Which of these 8 crystals of space group I4/mmm that contain platinum has a product of resistivity and mean free path of 6.8 ×10⁻¹⁶ Ω m², within 0.1 ×10⁻¹⁶ Ω m²? The product of resistivity and mean free path is calculated for one candidate at a time with PBE in VASP.

We have the Fermi velocity for all candidates from earlier calculations. They are listed here.

| candidate | mean Fermi velocity (×10⁵ m/s) |
|---|---|
| VPt3 | 3.016 |
| Co2PdPt | 2.986 |
| Cu2Pt | 7.738 |
| Ni2Pt | 2.846 |
| Ag2Pt | 8.082 |
| Ni2PdPt | 2.547 |
| Pt2Si | 10.397 |
| Au2Pt | 7.690 |

In earlier results for crystals of space group I4/mmm that contain platinum, the product of resistivity and mean free path was mostly larger where the Fermi velocity was higher. This helps decide which candidate to try.

The first candidate is Ni2PdPt. Its product of resistivity and mean free path comes out at 6.0 ×10⁻¹⁶ Ω m².

That is too low, so next is a crystal with a higher Fermi velocity. This is VPt3, at 3.016 ×10⁵ m/s, and it gives 9.6 ×10⁻¹⁶ Ω m².

That is too high, so next is a crystal with a lower Fermi velocity. This is Ni2Pt, at 2.846 ×10⁵ m/s, and it gives 5.0 ×10⁻¹⁶ Ω m².

Since the result is too low, we turn to Co2PdPt, which has a higher Fermi velocity (2.986 ×10⁵ m/s). It gives 6.9 ×10⁻¹⁶ Ω m².

That fits the target of 6.8 ×10⁻¹⁶ Ω m². The crystal is found after four runs.